# Picking one of the crystals of two elements by its linear thermal expansion coefficient at 300 K

Our goal is a crystal with a linear thermal expansion coefficient at 300 K of 9 ×10⁻⁶/K, within 1 ×10⁻⁶/K, among 16 crystals of two elements. With PET-OMAD-S in UPET, we calculate one candidate at a time until we find one. The table below lists the Debye temperature of every candidate, taken from earlier calculations.

| candidate | elastic Debye temperature (K) |
|---|---|
| AlPd (P2_13) | 401.1 |
| Na2S (antifluorite) | 339.1 |
| GeO2 (Pa-3) | 765.8 |
| PdTe (NiAs type) | 197.1 |
| LiBr (rock salt) | 279.0 |
| TaN (I4_1md) | 535.6 |
| Al2O3 (R-3c) | 1002.4 |
| Sr2Bi (I4/mmm) | 184.2 |
| Al3Ru2 (I4/mmm) | 517.9 |
| RuSe2 (Pa-3) | 443.9 |
| SiC (zinc blende) | 1101.3 |
| TiAs (NiAs type) | 391.7 |
| LiPd (CsCl type) | 307.9 |
| WP (I4_1md) | 384.8 |
| Li3Al2 (R-3m) | 588.0 |
| ScZn (CsCl type) | 359.5 |

Since earlier results for crystals of two elements show that those with a higher Debye temperature mostly have a smaller linear thermal expansion coefficient at 300 K, we let the Debye temperature guide our choice.

We begin the search with TaN, obtaining a linear thermal expansion coefficient at 300 K of 6 ×10⁻⁶/K. That falls short of the target, so we move to RuSe2, which has a lower Debye temperature of 443.9 K. The calculation gives 8 ×10⁻⁶/K. The calculation for RuSe2 gives 8 ×10⁻⁶/K, within the tolerance, so we stop here after two runs.